Calculations with PBEsol in VASP determine which biaxial strain in the (100) plane brings the Fermi velocity of MnCdCoSi (P4mm) to 4.16 ×10⁵ m/s, within 0.02 ×10⁵ m/s. For this search, runs are limited to 0, +1.2, +2.4 and +3.6 %.

The search starts at +2.4 %, which gives 4.03 ×10⁵ m/s. Since the value is too low and its dependence on the setting is not yet known, a second run is made at 0 %. It gives 4.19 ×10⁵ m/s. The runs at 0 % and +2.4 % lie on either side of the target. A run at +1.2 %, between them, yields 4.15 ×10⁵ m/s. The result matches 4.16 ×10⁵ m/s within the tolerance. The search ends here.